### Determination of the pressure at which TiNb4C2N3 (R-3m) attains a target lattice parameter a

The aim was to find the pressure at which the lattice parameter a of TiNb4C2N3 (R-3m) reached 3.110 Å within 0.001 Å. This was determined from PBE calculations in VASP 6.6.1. The grid of settings comprised 0, 2.5, 5 and 7.5 GPa only.

The first run, at 0 GPa, gave 3.119 Å. The run so far had given a value that was too high. The next setting, 2.5 GPa, was taken on the side indicated because pressure usually shortens the lattice parameters. It yielded 3.110 Å. With this result inside the tolerance, the search ended.